At what share of Bi replaced by As does the lattice parameter b of AlGaBiSb (R3m) come to 4.3927 Å, within 0.0100 Å? To answer this, we ran calculations with PBE in VASP 6.6.1 at a sequence of settings. Only the settings 0, 33.3, 66.7 and 100 % were available for runs, and no values between them have been computed.

The first run, at 0 %, gave 4.4738 Å.

Since the first result was too high and had come from a setting at the edge of the range, every remaining candidate lay on a single side of it. The search moved to 33.3 %, and this run gave 4.3925 Å.

The result matches the target of 4.3927 Å within the tolerance, and with two runs made the search was finished.

Exactly 4.3927 Å would, on interpolating between the runs, be reached at about 33.2 %.